A crystal with the wanted electronic permittivity among crystals that contain scandium

Which of these 13 crystals that contain scandium has an electronic permittivity of 6.9, within 0.2? The electronic permittivity is calculated with PBE in the unnamed code, one candidate at a time. Here is the band gap for each candidate, taken from earlier calculations.

| candidate | band gap (eV) |
|---|---|
| Sc2AlInN4 (Cm) | 1.33 |
| ScAlGa2N4 (P-42m) | 2.40 |
| KScF4 (I-4m2) | 6.13 |
| ScAl3N4 (Pm-3m) | 2.11 |
| Y2ScInN4 (R-3m) | 0.86 |
| YScInN3 (P3m1) | 1.20 |
| Sc3AlInN5 (R3m) | 0.93 |
| Sc3In2N5 (R-3m) | 1.22 |
| Sc3Al2N5 (C2/m) | 0.68 |
| Sc3GaIn2N6 (R3) | 1.57 |
| ScAl2GaB2N6 (Cm) | 2.75 |
| ScPS4 (I-4) | 1.50 |
| Sc4GaN5 (C2/m) | 0.47 |

In earlier results for crystals that contain scandium, the ones with a larger band gap have mostly had a lower electronic permittivity. We use this to pick the next candidate.

First up is Sc3AlInN5. Its electronic permittivity comes out at 9.0. Too high. We move to a larger band gap and try ScAl3N4 (2.11 eV), which gives 6.6. From the last two results, a straight line suggests a band gap of roughly 1.96 eV. We try Sc3GaIn2N6 (1.57 eV), the nearest remaining, and get 6.9. This is the crystal the search was after, found after three runs.